This workflow looks for the biaxial strain in the (0001) plane that brings the band gap of Na2BiSbO6 (R3) to 1.836 eV, with a tolerance of 0.010 eV. The calculations use PBE+D3(BJ) in CP2K. The calculations start from structures that were relaxed earlier with r2SCAN. Only the settings -1, -0.5, 0, +0.5 and +1 % can be computed.

At 0 %, the first calculation gives 1.703 eV. The value is too low. Since one run alone does not tell which direction raises it, a second run follows at +1 %, giving 1.558 eV.

A straight line through the last two runs reaches the target at about −0.92 %. The nearest available setting is −1 %, which gives 1.836 eV. That is close enough to the target of 1.836 eV, and the search stops after three runs.